Mean nearest-neighbour distance of TiTaW6 (Pmmm) as a function of biaxial strain in the (001) plane

Search log for TiTaW6 (Pmmm): which biaxial strain in the (001) plane gives a mean nearest-neighbour distance of 2.739 Å, with a tolerance of 0.001 Å? Each point is an r2SCAN calculation in VASP. Only -0.8, 0, +0.8 and +1.6 % are available as settings for the runs.

Starting point +1.6 % yields 2.766 Å.

With the value too high and the fact that stretching a crystal usually moves its atoms apart, 0 % is the next setting to run. It yields 2.747 Å.

Fitting a straight line to the last pair of runs points to about -0.67 %. At -0.8 %, the nearest setting on offer, the result is 2.739 Å.

That is within tolerance, so the search stops here.